Goal: find the thickness of a film with (110) faces at which Li2ClF (P4/mmm) has an ionisation energy of 7.324 eV (±0.005 eV). All runs used PBEsol in VASP. Runs are only available at 7.1, 11.8, 16.5 and 21.2 Å.

First run at 11.8 Å, result 7.415 eV. Too high. With one point the direction is unclear, so a second run at 16.5 Å gives 7.416 eV. The step went the wrong way. At 7.1 Å, on the other side, I get 7.326 eV. Close enough to 7.324 eV, so that ends the search after three runs.

All runs, in the order they were made:

```
thickness (Å)  ionisation energy (eV)
11.8                            7.415
16.5                            7.416
7.1                             7.326
```